Using the unnamed code with r2SCAN, the workflow calculates the Debye temperature of 14 crystals with the Heusler structure one by one until it finds a value of 371 K, within 20 K.

Earlier calculations already provide the mean nearest-neighbour distance for every candidate, and these values are collected in the following table.

```
candidate  mean nearest-neighbour distance (Å)
Ac2ZnSn                                  3.479
PaInRu2                                  2.880
Ac2ZnPb                                  3.510
Al2CoRu                                  2.520
Al2CoAg                                  2.604
Ac2ZnGe                                  3.376
Al2RhRu                                  2.577
TaNb2W                                   2.825
LiSc2Rh                                  2.834
TiBeCo2                                  2.400
AlFeCo2                                  2.450
V2FeW                                    2.565
LiSc2Co                                  2.777
Ti2VPt                                   2.702
```

In earlier results for crystals with the Heusler structure, crystals whose mean nearest-neighbour distance is larger mostly have a Debye temperature that is lower, which serves as a guide for the selection.

Beginning with Ac2ZnPb, the workflow obtains a Debye temperature of 142 K.

This is too low, so the next candidate should have a smaller mean nearest-neighbour distance. The choice is LiSc2Rh, whose mean nearest-neighbour distance is 2.834 Å, and it gives 312 K.

Drawing a straight line through the two most recent results places the target near a mean nearest-neighbour distance of 2.599 Å. The nearest remaining crystal is Al2CoAg, at 2.604 Å, which yields 376 K.

This crystal satisfies the target within the tolerance, which ends the search after three runs.